We have been determining, by calculation with r2SCAN+rVV10 in VASP 6.6.1, which strain along the line at right angles to a shortest lattice vector under uniaxial stress gives WTe2 (single layer) a mean nearest-neighbour distance of 2.7191 Å to within 0.0006 Å. Our runs are restricted to -1.6, -0.8, 0, +0.8 and +1.6 %, which means any answer must come from among these points.

A first run at 0 % yielded 2.7252 Å. Since stretching a crystal usually moves its atoms apart, and the value found so far was too high, the search shifted to -0.8 %, where the result was 2.7192 Å. That is close enough to the target of 2.7191 Å, and no further runs were needed.